# Finding one of the crystals of space group P4/mmm that contain oxygen with the wanted transverse speed of sound

We have been working through 11 crystals of space group P4/mmm that contain oxygen to find one with a transverse speed of sound of 3.949 km/s, within 0.050 km/s, by calculating the transverse speed of sound of each candidate in turn with MACE-MPA-0 in MACE.

The following table lists the candidates together with their mean atomic mass, known in advance.

| candidate | mean atomic mass (u) |
|---|---|
| BaCaTa2O6 | 63.5 |
| LaTi2AgO6 | 43.9 |
| HfNbPb2O6 | 78.2 |
| BaTiAl2O6 | 33.5 |
| BaNb2PbO6 | 62.6 |
| Ba2NbFeO6 | 51.9 |
| Ca2TiPbO6 | 43.1 |
| Ba2ZrTiO6 | 51.0 |
| TiAl2PbO6 | 40.5 |
| BaHf2PbO6 | 79.8 |
| Ba2TiRuO6 | 52.0 |

Within crystals of space group P4/mmm that contain oxygen, earlier results show the mean atomic mass and the transverse speed of sound moving in opposite directions for the most part, with a higher mean atomic mass mostly meaning a lower transverse speed of sound, and this informed the order of the search.

The first candidate was Ba2TiRuO6, whose transverse speed of sound came out as 3.502 km/s.

With the value below the target, we moved to TiAl2PbO6, whose mean atomic mass of 40.5 u is lower, and found 3.614 km/s.

This is too low, so we turned next to a crystal with a lower mean atomic mass, namely BaTiAl2O6, whose mean atomic mass is 33.5 u. It gave 3.940 km/s.

This is the crystal that was sought, so the search ended here after three runs.